Finding a crystal with a given maximum zone-centre phonon frequency without LO shift among crystals of three elements

Which of 8 crystals of three elements has a maximum zone-centre phonon frequency without LO shift of 433 cm⁻¹, within 10 cm⁻¹? To find out, we calculate the maximum zone-centre phonon frequency without LO shift with PBEsol in GPAW 26.7.0 for one candidate after another. The table below lists the mean nearest-neighbour distance of each candidate, taken from earlier calculations.

```
candidate         mean nearest-neighbour distance (Å)
MnCdTe2 (P3m1)                                   2.72
CsLiS (P6_3/mmc)                                 2.83
MgZnO2 (P4/mmm)                                  2.12
Mn2CdSi (P4/mmm)                                 2.52
Ca4GeBr4 (P-43m)                                 2.91
Si2GeSn (P3m1)                                   2.43
Ge4Se3S (P4/mmm)                                 2.72
WGeO4 (Cmmm)                                     1.91
```

In earlier results for crystals of three elements, the maximum zone-centre phonon frequency without LO shift was mostly lower when the mean nearest-neighbour distance was larger. The next candidate is chosen with this in mind.

We start with Mn2CdSi. Its maximum zone-centre phonon frequency without LO shift is 379 cm⁻¹.

Since the value falls short of the target, Si2GeSn was taken next because of its smaller mean nearest-neighbour distance of 2.43 Å. The result is 432 cm⁻¹.

This crystal meets the target of 433 cm⁻¹, and the search stops after two runs.